The density of AlCl3 (C2/m) should reach 2.506 g/cm³, within 0.009 g/cm³. The biaxial strain in the (001) plane needed for this is found from PBEsol+D3 calculations in GPAW 26.7.0. Calculations are available only at the following settings: -2, -1, 0, +1 and +2 %.

Starting at -2 %, the value comes out as 2.684 g/cm³. It is known that stretching a crystal usually lowers its density. As the value is too high, the search moves to 0 % and obtains 2.595 g/cm³. By a linear estimate, the target lies at about +2.0 %. The next run uses the nearest available setting, +2 %, and gives 2.512 g/cm³. This meets the target of 2.506 g/cm³: +2 % gives 2.512 g/cm³, after three runs.

The table lists each of these runs in sequence.

```
strain (%)  density (g/cm³)
-2                    2.684
0                     2.595
2                     2.512
```